The mean nearest-neighbour distance of crystals of space group Cmmm and the search for a given value

Which of 13 crystals of space group Cmmm has a mean nearest-neighbour distance of 2.6010 Å, within 0.0400 Å? To find out, I calculated the mean nearest-neighbour distance of the candidates one at a time with LDA in CP2K 2026.2.

The table below lists the mean atomic mass of each candidate, which was known beforehand:

| candidate | mean atomic mass (u) |
|---|---|
| Mg2SnPbS4 | 63 |
| SiPbN2F2 | 50 |
| SnPb3Se4 | 132 |
| GeSn3O8 | 46 |
| FeCo | 57 |
| Al4Ni3Cu | 43 |
| SnPb3S4 | 109 |
| AlIn3N4 | 53 |
| CaZnO2 | 34 |
| SnPb3Te4 | 156 |
| CaGe2 | 62 |
| InMoO4 | 46 |
| Sc2GaInN4 | 41 |

The search was guided by a trend seen in earlier results for crystals of space group Cmmm, namely that a higher mean atomic mass mostly comes with a larger mean nearest-neighbour distance. I began with Sc2GaInN4, whose mean nearest-neighbour distance came out as 2.1723 Å. As the value was too low, I moved to Mg2SnPbS4, whose mean atomic mass of 63 u is higher. It gave 2.7402 Å. The last two results, taken on a straight line, point to a mean atomic mass of about 58 u. With 57 u, FeCo comes nearest of the remaining candidates, and its result was 2.3916 Å. This value is too low. A higher mean atomic mass was called for, so I chose CaGe2, at 62 u, which gave 2.6274 Å. This is the crystal sought. The search took four runs in total.